The thickness of a film with (100) faces is varied until the calculated density of states near the Fermi level of VWN2 (Imm2) comes within 0.02 states/eV per atom of 0.51 states/eV per atom. All runs use PBEsol in VASP. No settings other than 4.2, 5.6, 7 and 8.4 Å are accessible to calculation.

A first calculation at 4.2 Å gives a value of 0.90 states/eV per atom. At the limit of the range the value obtained was higher than required. The search therefore moves inward to 7 Å, for which the calculation gives 0.52 states/eV per atom. This satisfies the tolerance. In total the search comprised two runs.